## Which pressure gives Co6WMo (P-6m2) the volume per atom I want

To find the pressure at which the volume per atom of Co6WMo (P-6m2) comes to 11.00 Å³, give or take 0.02 Å³, I did a series of PBEsol runs in VASP. The only settings available for runs are 0, 2.5, 5 and 10 GPa.

Starting at 0 GPa, I get 11.09 Å³. The result so far is too high. Since pressure lowers the volume per atom, I moved to 5 GPa, which gives 10.91 Å³.

By a straight line through the two latest results the target lies at about 2.5 GPa. At 2.5 GPa, the closest available, I get 11.00 Å³. This lies within the tolerance, which ends the search after three runs.